Among 12 crystals of space group P4/mmm, one with a density of states near the Fermi level of 0.173 states/eV per atom, within 0.040 states/eV per atom, is sought. The density of states near the Fermi level is obtained with r2SCAN in the unnamed code, one candidate per run. Earlier calculations provide the mean nearest-neighbour distance of all candidates. They are collected in the table below.

| candidate | mean nearest-neighbour distance (Å) |
|---|---|
| AlCo2W | 2.48 |
| TiTa2VC4 | 2.18 |
| AgRh3 | 2.67 |
| Ca2TiNbO6 | 2.09 |
| Ta3Nb | 2.86 |
| Fe5Ni4Pt | 2.51 |
| Ti2CN | 2.14 |
| TaNb3 | 2.86 |
| TaNbP2 | 2.52 |
| Nb5WMo4 | 2.79 |
| ZnSnPF | 2.35 |
| Gd4BiSbN4 | 2.54 |

For crystals of space group P4/mmm, earlier results link a larger mean nearest-neighbour distance with a higher density of states near the Fermi level in most cases. Candidates are picked on that basis. The first calculation, for Ti2CN, yields a density of states near the Fermi level of 0.302 states/eV per atom. Above target. Next is Ca2TiNbO6, chosen for its smaller mean nearest-neighbour distance (2.09 Å), with the result 0.194 states/eV per atom. This is within the tolerance. The search ends after two runs with this crystal.